Starting from 13 crystals that contain aluminium, candidates were calculated one by one with r2SCAN in the unnamed plane-wave code to find one with an effective hole mass of 1.599 mₑ, within 0.060 mₑ. Values of the minimum direct gap were available from earlier calculations for all candidates. They are collected in the table below.

```
candidate             minimum direct gap (eV)
AlInCu2SeS3 (P1)                        1.029
LaAl2BiO6 (I-42m)                       3.145
GaAlSb2 (Pmn2_1)                        0.784
Sr4AlGa3Si4H4 (P3m1)                    1.256
Al3GaIn2P6 (P-4m2)                      1.964
LuScAl2O6 (P-3m1)                       4.903
AlCu2BSe4 (I-4)                         1.829
Al4GeSb2Se (I-42m)                      1.105
AlAg2BS4 (I-4)                          2.740
AlGaO3 (R3)                             4.944
Al3In2AsP4 (R3m)                        2.139
AlGa4Sb3AsP (Cm)                        0.834
Sc7AlN8 (Fmm2)                          1.732
```

In earlier results for crystals that contain aluminium, those with a larger minimum direct gap mostly also had a larger effective hole mass, and this trend guided the search. The search started from GaAlSb2, which gave 0.160 mₑ. The result was below the target, and the next candidate was chosen with a larger minimum direct gap. This was LuScAl2O6 (4.903 eV), which gave 1.167 mₑ. This was too low, so a crystal with a larger minimum direct gap came next: AlGaO3, with a minimum direct gap of 4.944 eV. It gave 1.679 mₑ. The search closed without a result. From the values obtained and the rule that guided the choice of candidates, the minimum direct gap sought lay between 4.903 eV and 4.944 eV. Of the candidates still untried, none fell between these limits. Among the crystals computed, AlGaO3 was closest, at 1.679 mₑ.